**Finding the biaxial strain in the (0001) plane that gives AlGaIn2O6 (P-6m2) a desired minimum direct gap**

We ask at which biaxial strain in the (0001) plane the minimum direct gap of AlGaIn2O6 (P-6m2) reaches 3.799 eV, within 0.020 eV, and answer this with HSE06@PBE calculations in GPAW 26.7.0. The geometries used throughout were relaxed beforehand with PBE, a different method from the one used for the properties. Runs are available at -4.5, -3, -1.5 and 0 % and at no other settings.

The first run, at 0 %, gives 3.456 eV.

Because the first run was already at a limit of the range and came out too low, the remaining choices all fall on one side. -3 % was next in line and produced 3.736 eV.

The last step went the right way but not far enough, so we continued to -4.5 %. This gives 3.793 eV.

This is within the tolerance of the target value, so the search ends here after three runs.